For HgCdTe2 (P-4m2), the density depends on pressure. Which value gives 7.14 g/cm³, within 0.03 g/cm³? Stillinger-Weber calculations in LAMMPS 22 Jul 2025 decide. We may pick from 0, 1, 2, 3 and 4 GPa. No other setting can be run.

First try: 4 GPa. This gives 7.57 g/cm³. Here the result is too high. It is known that pressure raises the density. Following this, we try 2 GPa. It yields 7.28 g/cm³. By a straight line through the last two points, the target lies at about 1.0 GPa. The run at 1 GPa, the nearest setting, gives 7.13 g/cm³. It meets the tolerance. In total the search took three runs.

The table below lists every run described above, in the order in which it was made.

```json
[
  {"pressure (GPa)": 4, "density (g/cm³)": 7.57},
  {"pressure (GPa)": 2, "density (g/cm³)": 7.28},
  {"pressure (GPa)": 1, "density (g/cm³)": 7.13}
]
```